We looked for a crystal among 8 crystals of space group Cmc2_1 whose band gap is 3.27 eV, with a tolerance of 0.10 eV. Each candidate was calculated in turn with r2SCAN+SOC in the unnamed plane-wave code. All crystal structures come from an earlier relaxation with r2SCAN.

For every candidate the mean atomic mass is already known, and we list it here.

| candidate | mean atomic mass (u) |
|---|---|
| Mg2SbN3 | 35.4 |
| MgZn2Te3 | 89.6 |
| Mg2AsN3 | 27.6 |
| TaNbN2 | 75.5 |
| Mg2PN3 | 20.3 |
| CuPtAsS2 | 79.5 |
| La2Ti2O7 | 44.1 |
| MgZn2O3 | 33.8 |

Earlier results for crystals of space group Cmc2_1 show that those with a higher mean atomic mass mostly have a smaller band gap. We used this to guide which candidate to try.

We started with Mg2SbN3, which gives 1.98 eV.

This is too low, so next we tried a crystal with a lower mean atomic mass: Mg2AsN3, whose mean atomic mass is 27.6 u. It gives 3.26 eV.

So this is the crystal we were looking for.